Screening crystals that contain silicon for a set density

Which of 14 crystals that contain silicon has a density of 4.01 g/cm³, within 0.30 g/cm³? We calculate the density with HSE06 in the unnamed plane-wave code, one candidate at a time.

The table below lists the mean atomic mass of each candidate, which is already known.

| candidate | mean atomic mass (u) |
|---|---|
| Zr2AlSi2 (Immm) | 53.1 |
| Ru8SiGe7 (R3) | 84.1 |
| BaSi2 (Pnma) | 64.5 |
| CdSiP2 (I-42d) | 50.6 |
| ZnSiSbAs (I2_12_12_1) | 72.5 |
| Re3Si (Pm-3n) | 146.7 |
| Lu2CdSiO6 (R-3) | 58.6 |
| NiSi2 (fluorite) | 38.3 |
| WSiGe (I4mm) | 94.9 |
| TaVSi (P4/nmm) | 86.7 |
| AuSi (NiAs type) | 112.5 |
| SiS2 (I-42d) | 30.7 |
| Ga4SiGeS2 (I-4) | 55.5 |
| SiSnPb2P4 (I-4) | 85.6 |

When choosing among crystals that contain silicon, it helps that a higher mean atomic mass has mostly gone with a higher density in earlier results for such crystals. We let this guide the search.

First up is TaVSi. Its density is 9.37 g/cm³. The result is above the target. We therefore move to a lower mean atomic mass and try CdSiP2 (50.6 u), which gives 3.96 g/cm³. This is the crystal we were looking for.